Which of 10 films with (111) faces has a work function of 5.1 eV, within 0.1 eV? The work function is calculated with PBEsol in GPAW, one candidate at a time. Earlier calculations give the mean nearest-neighbour distance for each candidate, as listed below.

| candidate | crystal structure | film | mean nearest-neighbour distance (Å) |
|---|---|---|---|
| W2Mo9(111) | – | 10 Å, W at the surface | 2.57 |
| Zn2Ga4Au3(111) | – | 10 Å, Zn at the surface | 2.58 |
| Al2Pt(111) | antifluorite | 6.8 Å | 2.50 |
| Cu3Ag2(111) | – | 10 Å, Ag at the surface | 2.52 |
| LaIn3(111) | Cu3Au type | 5.4 Å | 3.04 |
| IrSi2(111) | – | 10 Å, Si at the surface | 2.43 |
| Fe3Ni(111) | Cu3Au type | 6.0 Å | 2.47 |
| Ta(111) | bcc | 5.7 Å | 2.67 |
| NiAu3(111) | Cu3Au type | 11.5 Å | 2.75 |
| LiAl3(111) | Cu3Au type | 4.6 Å | 2.82 |

For films with (111) faces, earlier results indicate that the work function is mostly smaller where the mean nearest-neighbour distance is larger, which informs the choice of candidate. The first candidate is LiAl3(111), with a work function of 3.9 eV. Fe3Ni(111) follows, as its mean nearest-neighbour distance of 2.47 Å is smaller and the last result was too low. The result is 5.1 eV. This is within the tolerance of the target, so this crystal is the one sought.